### Searching crystals that contain arsenic for a chosen band gap

Among 9 crystals that contain arsenic, we look for one with a band gap of 1.232 eV, to within 0.050 eV. Each candidate is calculated in turn with PBEsol, using ABINIT. The structures used here were not relaxed with the same method. They had been relaxed earlier with PBE.

The mean atomic mass is already known for each candidate, as listed below.

| candidate | structure | mean atomic mass (u) |
|---|---|---|
| GaIn3As4 | P-43m | 89 |
| GaAlAs2 | R3m | 62 |
| Al2BiAs | P3m1 | 84 |
| Au2BiAsO8 | C2 | 67 |
| KAs4ClO6 | P6/mmm | 39 |
| GaBSbAs | R3m | 69 |
| In2SbAs | R3m | 107 |
| MgSiAs2 | I-42d | 51 |
| Ga3AsP2 | P3m1 | 58 |

Earlier results for crystals that contain arsenic show that those with a higher mean atomic mass mostly have a smaller band gap, and this guides the choice.

The first candidate is GaIn3As4, and its band gap comes out as 0.000 eV. The result falls short of the target. Next comes Ga3AsP2, with a lower mean atomic mass of 58 u, and it gives 0.876 eV. Too low. The next candidate, MgSiAs2, has a lower mean atomic mass of 51 u and gives 1.168 eV. We are below the target, so we move to a lower mean atomic mass and take KAs4ClO6 (39 u). The result is 2.995 eV. After four runs, the search ends without a match. Going by the results so far and the rule we used to guide the search, the crystal we want should have a mean atomic mass between 39 u and 51 u. None of the untried candidates lies in that interval. The closest result was that of MgSiAs2, at 1.168 eV.